**Progress on matching a set formation energy among crystals that contain rubidium**

The question for this part of the work was which of 15 crystals that contain rubidium reaches a formation energy of -0.97 eV/atom, within 0.10 eV/atom. We answered it with PBEsol calculations in VASP, one candidate after another.

For each candidate we already had the mean atomic mass, as shown in the following table.

```
candidate   structure  mean atomic mass (u)
Rb2LiSbI6       Fm-3m                106.10
RbK3F4          Pm-3m                 34.84
RbVO2          P4/mmm                 42.10
Rb2S3N2O3          Pm                 34.31
RbClF2           R-3m                 39.73
Rb3Au3Sb2        R-3m                136.35
Rb2LiVS4         Fddd                 44.63
Rb4NbGaF12      P-3m1                 40.69
RbKCrF6         F-43m                 32.28
RbMgInP2        P-4m2                 57.31
Rb2PtSi2        P-3m1                 84.44
Rb3Ca2Cl7      I4/mmm                 48.73
RbCd6Au4        P-6m2                140.71
Rb2AgSbI6      P4/mmm                116.20
RbNaO2           Pmmn                 35.11
```

For crystals that contain rubidium, previous results indicate that the formation energy tends to be higher where the mean atomic mass is higher, and the choice of the next candidate followed this trend. A first calculation, for Rb3Ca2Cl7, yielded a formation energy of -2.23 eV/atom. This is too low, so we turned next to a crystal with a higher mean atomic mass, namely Rb2LiSbI6, whose mean atomic mass is 106.10 u. It gave -1.14 eV/atom. The last two results, joined by a straight line, suggest a mean atomic mass of about 115.05 u. The nearest remaining candidate is Rb2AgSbI6 (116.20 u), for which we found -0.91 eV/atom. The target of -0.97 eV/atom is therefore met by Rb2AgSbI6, with a value of -0.91 eV/atom, and three runs were needed to find it.